I have 15 crystals of space group R-3 to choose from, and I want one with a volume per atom of 16.7 Å³ within 0.3 Å³. I compute the volume per atom for one candidate at a time, with SevenNet-l3i5 in SevenNet.

For every candidate I already have the mean atomic mass, given in this table.

| candidate | mean atomic mass (u) |
|---|---|
| Al2O3 | 20.39 |
| Li2TaNbS6 | 48.01 |
| La2CrNiO6 | 48.45 |
| La2AlRuO6 | 50.19 |
| Rb2LiOs2O6 | 59.48 |
| LiTaO3 | 47.18 |
| NiMo6S8 | 59.39 |
| CdSnO3 | 55.82 |
| La2MgGeO6 | 47.07 |
| KTaO3 | 53.61 |
| Li2NbSbO6 | 32.45 |
| NaBiO3 | 55.99 |
| MoSnH2O6 | 31.27 |
| NaTaO3 | 50.39 |
| Ba2LaTaO6 | 69.05 |

Earlier results for crystals of space group R-3 indicate that the volume per atom tends to be larger when the mean atomic mass is higher, so I chose candidates with this in mind. First I calculated Al2O3, and the volume per atom is 9.2 Å³. The value is too low. So the next pick is NaTaO3, whose mean atomic mass is higher, at 50.39 u. It gives 13.3 Å³. The value is below the target. I therefore chose Ba2LaTaO6, with its higher mean atomic mass of 69.05 u, and got 16.6 Å³. This crystal is the one that matches the target of 16.7 Å³, so the search is complete.